Using UPET with PET-OMAD-S, we determine the share of P replaced by Sb at which the lattice parameter c of GaAlP2 (P3m1) comes to 6.814 Å, allowing a tolerance of 0.040 Å. Runs are limited to 0, 25, 50, 75 and 100 %, and no intermediate settings are available.

The initial calculation at 25 % yields 6.590 Å.

As the result is too low and the direction of change is not yet known, a second calculation follows at 75 %. It yields 6.939 Å.

The last two results define a straight line that meets the target at about 57 %. At 50 %, the nearest setting available, the value is 6.788 Å.

This lies within the tolerance, and the search is complete after three runs in total.